Determination of the share of O replaced by N at which BaTiO3 (R3m) attains a specified distance to the site's neighbours

For BaTiO3 (R3m), runs with PBEsol in Quantum ESPRESSO 7.5 were used to locate the share of O replaced by N that gives a distance to the site's neighbours of 1.98 Å ± 0.01 Å. Calculations are available only at the following settings: 0, 4.76, 8.33 and 16.67 %.

A first calculation at 0 % gives 1.88 Å. A value that is too low at the outermost setting leaves only one direction open. This was the outcome of the first run, and the search continued with 4.76 %, which gave 1.98 Å. The result is close enough to 1.98 Å, so no further runs are needed. The search took two runs.